We seek a crystal among 11 crystals that contain boron with a formation energy of −0.7610 eV/atom, within 0.0400 eV/atom. The formation energy is computed for one candidate at a time. The calculations use r2SCAN in VASP. Below, each candidate appears with its known mean atomic mass.

| candidate | structure | mean atomic mass (u) |
|---|---|---|
| GaB2Sb3 | Imm2 | 76.10 |
| B3AsP2 | Cmc2_1 | 28.22 |
| ScAlBN3 | P-3m1 | 20.79 |
| AlB2AsP2 | I-4m2 | 30.91 |
| Sc2PbB2Se7 | R32 | 72.63 |
| NaCdBO3 | C2/c | 32.37 |
| CoNi2B3 | Amm2 | 34.79 |
| CoRe2B2 | P4/mbm | 90.59 |
| InB2Sb3 | P3m1 | 83.62 |
| Al5BAs6 | P3m1 | 49.60 |
| Ga2BN3 | R3 | 32.05 |

For crystals that contain boron, mean atomic masses and formation energies mostly rise together in earlier results. So a higher mean atomic mass points to a higher formation energy. The choice follows this rule. The search begins with GaB2Sb3. It gives 0.2356 eV/atom. The value is too high. We choose CoNi2B3, whose mean atomic mass is lower, at 34.79 u. It returns −0.2632 eV/atom. This is too high. So a crystal with a lower mean atomic mass comes next. That is B3AsP2, with a mean atomic mass of 28.22 u. It gives −0.3405 eV/atom. Too high. The next candidate needs a lower mean atomic mass. We take ScAlBN3, at 20.79 u. The result is −0.7583 eV/atom. That is the crystal we wanted. The search took four runs.